## Searching films with (100) faces for a given ionisation energy

The question was which of 8 films with (100) faces has an ionisation energy of 4.249 eV, within 0.100 eV. I calculated the ionisation energy one candidate at a time with PBE in GPAW. The crystal structures were relaxed with PBEsol before these calculations. Earlier calculations already give the band gap of every candidate, listed below.

```
candidate      crystal structure   film  band gap (eV)
LiCuBr2(100)              Pmn2_1  6.0 Å            2.4
GeO2(100)               P4_12_12  5.0 Å            3.6
Al3In2P5(100)               Imm2  4.0 Å            2.1
ZnO(100)                P4_2/mnm  5.5 Å            1.4
Si3Ge2C(100)               I-4m2  3.6 Å            0.2
CsScF4(100)                I-4m2  4.1 Å            6.1
Cd5SeS4(100)                Imm2  4.2 Å            2.3
ZrHfO4(100)                 P2_1  5.0 Å            3.4
```

Among films with (100) faces, a larger band gap has mostly gone with a higher ionisation energy in earlier results. That steered which candidate I picked next.

The first candidate was LiCuBr2(100), and its ionisation energy came out as 5.238 eV. Since the result was too high, I moved to a crystal with a smaller band gap, ZnO(100) (1.4 eV), and got 5.358 eV. With ZnO(100), the value went the wrong way despite the rule of thumb. The band gap evidently isn't the whole story. With the result too high, Si3Ge2C(100) came next because of its smaller band gap (0.2 eV). It gave 4.269 eV. This one fits, and the search ended after three runs.